At which pressure does the volume per atom of AlP (wurtzite) reach 21.08 Å³, within 0.02 Å³? This is answered by calculations with GFN1-xTB in tblite 0.8.0. For this question, the available settings are 0, 0.5, 1 and 1.5 GPa only.

A first calculation at 0.5 GPa gives 21.35 Å³. The current value is too high, and pressure lowers the volume per atom. Accordingly, 1 GPa is chosen next. It gives 21.21 Å³. A linear estimate gives about 1.46 GPa. The next run uses the nearest available setting, 1.5 GPa, and yields 21.07 Å³. Since this value is within the tolerance, no further run is needed. In total, the search took three runs.